From a set of 10 crystals of space group P-6m2, a crystal with an effective electron mass of 0.29 mₑ, allowing a deviation of 0.01 mₑ, is to be found. Each candidate is calculated individually in Quantum ESPRESSO 7.5 at the PBE+D3(BJ) level. Earlier calculations provide the band gap for each candidate. These values are collected below.

| candidate | band gap (eV) |
|---|---|
| Na2Be2SbAs | 0.73 |
| Al2GaBN4 | 1.87 |
| Al4PN3 | 0.98 |
| AlGaB2N4 | 2.03 |
| Al6PN5 | 1.26 |
| Li2Be2SbAs | 0.88 |
| B6PN5 | 0.50 |
| K2Be2SbAs | 0.50 |
| InBAsN | 0.57 |
| In4Se3S | 0.33 |

For crystals of space group P-6m2, it is known from earlier results that a larger band gap is mostly accompanied by a larger effective electron mass. This trend is used to select the next candidate. The search starts with Li2Be2SbAs, which gives 0.19 mₑ. This result is below the target, so a crystal with a larger band gap is taken next: Al6PN5, whose band gap is 1.26 eV. It gives 0.23 mₑ. From the last two results, a linear estimate points to a band gap of roughly 1.83 eV. Among those left, Al2GaBN4 is closest with 1.87 eV. It returns 0.29 mₑ. The search ends here, since this crystal reaches the target of 0.29 mₑ within the tolerance after three runs.